**Which share of Ti replaced by Sn gives HfTi3O8 (Immm) the wanted volume per atom**

For HfTi3O8 (Immm), the share of Ti replaced by Sn is sought that brings the volume per atom to 10.963 Å³, within 0.070 Å³, using PBEsol calculations in GPAW. The accessible settings are limited to 0, 33.3, 66.7 and 100 %.

The search starts at 33.3 %, which gives 11.391 Å³.

One run cannot show the direction for a value above the target. A run at 66.7 % is added and gives 11.827 Å³.

The linear estimate from the last two runs is about 1 %. The closest setting available is 0 %, which gives 10.931 Å³.

This is within the tolerance, so the search ends.